Using HSE06+D3(BJ) in VASP 6.6.1, we calculate the minimum direct gap of 12 crystals that contain oxygen one by one until a value of 1.9 eV, within 0.2 eV, is found. The atomic positions and cell shapes had already been relaxed with r2SCAN before the present calculations. The table below gives the mean atomic mass of each candidate, which is known beforehand.

| candidate | mean atomic mass (u) |
|---|---|
| AlBiO3 (cubic perovskite) | 56.8 |
| MgZn5O6 (C222) | 37.3 |
| Li3PO4 (Pnma) | 14.5 |
| Na4SeSO8 (F222) | 23.6 |
| Cu2O (Pn-3m) | 47.7 |
| ZnCdO2 (P3m1) | 52.4 |
| ZnPbO2 (P2_1/m) | 76.1 |
| CdSnO3 (R32) | 55.8 |
| MgSnO3 (R32) | 38.2 |
| MgO (zinc blende) | 20.2 |
| InGaZnO4 (R3m) | 44.8 |
| Na3PO4 (Pnma) | 20.5 |

Earlier results for crystals that contain oxygen show that those with a higher mean atomic mass mostly have a smaller minimum direct gap. We use this to guide the choice among the candidates. Starting with ZnCdO2, we obtain a minimum direct gap of 1.5 eV. To raise the value, the next candidate is Cu2O, with a lower mean atomic mass, namely 47.7 u. Its result is 2.0 eV. This value lies within the tolerance of the target, so this crystal is the one we were looking for.